# FeCo (CsCl type): the biaxial strain in the (001) plane that gives a chosen maximum atomic spin moment

Calculations with PBEsol in VASP 6.6.1 are used to find the biaxial strain in the (001) plane that brings the maximum atomic spin moment of FeCo (CsCl type) to 2.659 μB, within 0.005 μB. Calculations can be done at -3.6, -2.4, -1.2 and 0 % and at no other setting.

At -3.6 %, the first run gives 2.621 μB. A value that is too low at the outermost setting leaves a single direction open. The search therefore continues with -1.2 % and obtains 2.691 μB. A straight line through the last two runs reaches the target at about -2.3 %. The nearest setting available is -2.4 %, which gives 2.658 μB. This is within the tolerance, and the search ends.